The aim was to find the pressure that brings the minimum direct gap of Mg3GeO4 (Cm) to 3.99 eV, within 0.01 eV. The calculations used HSE06@PBE in GPAW. The crystal structures had been relaxed beforehand with a different method, rev-vdW-DF2. Only the settings 0, 3, 6 and 9 GPa can be computed.

A first calculation at 0 GPa yielded 3.73 eV. Starting at the limit of the range, the first run gave too low a value. The remaining settings all lie on one side of it. Of these, 3 GPa comes next. Its run gives 3.83 eV. A straight line through the last two runs reaches the target at about 7.8 GPa. The nearest available setting is 9 GPa, which gave 3.99 eV. This lies within the tolerance of the target value. No further runs are needed.